### Tuning the uniaxial stress of MgB2 (P6/mmm) by strain along [0001] under uniaxial stress

For MgB2 (P6/mmm), the question was at which strain along [0001] under uniaxial stress its uniaxial stress would equal 2.2 GPa, to within 0.4 GPa. Runs with PBEsol in the unnamed plane-wave code were made to answer it. Runs could be performed only at -1.6, -0.8, +0.8 and +1.6 %.

At -0.8 %, the first run gave -2.2 GPa.

At this stage the result was too low. It is known that more stretching needs more tensile stress, so the search moved to +0.8 %. There the value was 2.1 GPa. This met the target within the tolerance, which concluded the search.